# Biaxial strain in the (10-10) plane required for a given in-plane stress of BaAgAs (P6_3/mmc)

Calculations with r2SCAN in VASP 6.6.1 determine which biaxial strain in the (10-10) plane brings the in-plane stress of BaAgAs (P6_3/mmc) to 1.35 GPa, within 0.30 GPa. The available settings are restricted to -3, -1.5, +1.5 and +3 %.

Run 1 is made at +3 %. Result: 2.67 GPa. So far the result is too high. It is known that more stretching needs more tensile stress. The next setting is therefore -1.5 %, and it yields -1.62 GPa.

Fitting a straight line to the last two results puts the target near +1.6 %. The run is made at +1.5 %, the nearest available setting, and gives 1.42 GPa. The result matches 1.35 GPa within the tolerance. The search ends here.

Below, the complete sequence of runs is given as a table, from first to last.

| strain (%) | in-plane stress (GPa) |
|---|---|
| 3 | 2.67 |
| -1.5 | -1.62 |
| 1.5 | 1.42 |